## Searching sheets that contain selenium for a target band gap

Among 8 sheets that contain selenium, one with a band gap of 1.854 eV, within 0.040 eV, is sought. Each candidate gets a separate r2SCAN+D4 calculation in the unnamed plane-wave code. Earlier calculations give the mean nearest-neighbour distance of each candidate:

| candidate | form | mean nearest-neighbour distance (Å) |
|---|---|---|
| InSe | 3 layers | 2.67 |
| Bi5SbSe9 | single layer | 2.87 |
| AlIn3Se4 | 4 layers | 2.54 |
| GaSe | 3 layers | 2.44 |
| In4TeSeS2 | single layer | 2.58 |
| Al6TeSe3S2 | single layer | 2.41 |
| Al5InTeSe3S2 | single layer | 2.42 |
| Bi4SeS5 | 3 layers | 2.78 |

Within sheets that contain selenium, earlier results indicate that the band gap is mostly smaller where the mean nearest-neighbour distance is larger. This guides which candidate comes next.

The first run, on Bi5SbSe9, yields 1.001 eV. Below the target. Next is AlIn3Se4, whose mean nearest-neighbour distance is smaller at 2.54 Å, giving 1.698 eV. By a linear estimate from the last two results, the target lies near a mean nearest-neighbour distance of 2.47 Å. The closest candidate left is GaSe (2.44 Å), which yields 1.855 eV. This crystal fits the target, and no further candidates are needed.